Question: at which share of Ti replaced by Nb does the lattice parameter b of TiSi (Pnma) reach 3.653 Å, within 0.001 Å? We answer it with calculations using PBE in the unnamed code. The available settings are 0, 6.25, 12.5 and 25 %. There are no runs at any other setting.

First run, at 0 %: 3.648 Å. Too low at an extreme setting means the search can only move one way. The next run uses 12.5 % and returns 3.658 Å. Draw a straight line through the last two points: it hits the target near 6.2 %. We take 6.25 %, the closest setting, and get 3.653 Å. That is close enough to 3.653 Å, within the tolerance, so the search ends after three runs.